Using PBE in VASP, we search for the biaxial strain in the (11-20) plane at which the mean nearest-neighbour distance of LuYO3 (R32) equals 2.2023 Å to within 0.0010 Å. In answering this, we are restricted to the settings at which a run can be made, namely -2, -1, 0, +1 and +2 %.

We begin at 0 %, where the calculation yields 2.2237 Å. We know that stretching a crystal usually moves its atoms apart. With the current value too high, this points us toward −2 %, and the run there gives 2.2020 Å. The result therefore lies close enough to the target of 2.2023 Å, and we stop after two runs. If we interpolate between the runs, the value of exactly 2.2023 Å corresponds to about −1.97 %.